For Zn2Al3InO8 (Cm), which share of Al replaced by Ga brings the volume per atom to 11.13 Å³, within 0.04 Å³? Each trial is a PBE calculation in VASP 6.6.1. The available settings are 0, 33.3, 66.7 and 100 %. There are no runs at any other setting.

The first calculation, at 100 %, yields 11.64 Å³.

We started at one end of the settings and landed too high. So the search continues on the only side left, with 66.7 %, giving 11.33 Å³.

Draw a straight line through the last two points: it hits the target near 45 %. We take 33.3 %, the closest setting, and get 11.10 Å³.

This lies within the tolerance of the target, and the search is done.

For reference, the runs just described, in the order they were carried out:

<table>
<tr><th>share replaced (%)</th><th>volume per atom (Å³)</th></tr>
<tr><td>100</td><td>11.64</td></tr>
<tr><td>66.7</td><td>11.33</td></tr>
<tr><td>33.3</td><td>11.10</td></tr>
</table>